Using PBE+D3(BJ) in GPAW 26.7.0, I calculated the lattice parameter a for one candidate at a time, to find which of 8 crystals with the zinc-blende structure reaches 6.524 Å within 0.050 Å. For all candidates the mean atomic mass was already available, as follows:

| candidate | mean atomic mass (u) |
|---|---|
| CuCl | 49.5 |
| InN | 64.4 |
| InAs | 94.9 |
| CdTe | 120.0 |
| InP | 72.9 |
| InS | 73.4 |
| InSb | 118.3 |
| InBi | 161.9 |

Earlier results for crystals with the zinc-blende structure show that those with a higher mean atomic mass mostly have a larger lattice parameter a. I used this to guide the choice of candidates.

The search began with InP, which gave 5.886 Å.

That is too low, so I took a crystal with a higher mean atomic mass next: InSb, with a mean atomic mass of 118.3 u. It gave 6.520 Å.

This result, 6.520 Å for InSb, is within the tolerance, so the search ended after two runs.